### Search among crystals that contain zirconium for a target band gap

The band gap was to come to 3.55 eV, within 0.20 eV, for one of 12 crystals that contain zirconium. The candidates were calculated singly with PBE in CP2K 2026.2. Relaxation of the structures had been done with r2SCAN, ahead of the calculations listed here. Each candidate's mean atomic mass, known beforehand, is given in the table below.

```
candidate          mean atomic mass (u)
Zr3Ge2PbC2 (Cmm2)                  81.3
ZrTaC2 (P4/mmm)                    74.0
ZrHf4NbN6 (P3m1)                   81.8
NaLaZr2O6 (I-42m)                  44.0
Y3ScZrHfO10 (Cm)                   46.3
Zr3HfSe8 (Amm2)                    90.3
ZrTiO4 (Pmma)                      33.8
ZrHf5N6 (P2/m)                     89.0
ZrSi5C6 (P3m1)                     25.3
ZrHfMo2Si4 (Pmm2)                  71.7
MgZr2ZnO6 (Cm)                     36.8
ZrHf3O8 (P-4m2)                    62.9
```

For crystals that contain zirconium, a higher mean atomic mass had mostly gone with a smaller band gap in earlier results, and this was used to decide which candidate to try.

1. For ZrHf5N6, the first candidate, the band gap came out as 0.00 eV.
2. Too low, so the search moved to a lower mean atomic mass, choosing NaLaZr2O6 at 44.0 u. It gave 3.67 eV.

The crystal sought had been found, after two runs.